Task: find the strain along [110] under uniaxial stress at which the transverse strain of MgZnCl4 (P-4m2) reaches 0.92 %, within 0.09 %. Each trial is a rev-vdW-DF2 calculation in VASP 6.6.1. The settings that can be run are -2, -1, +1 and +2 %, and nothing in between.

At +2 %, the first run gives -0.88 %. So far the result is too low, and it is known that a crystal that is stretched in one direction usually shrinks across it. The search therefore continues with -1 % and obtains 0.46 %. Drawing a straight line through the last two results gives an estimate of about -2.0 %. We run at -2 %, the nearest available setting, and get 0.94 %. The target of 0.92 % is now met within the tolerance, and the search is complete.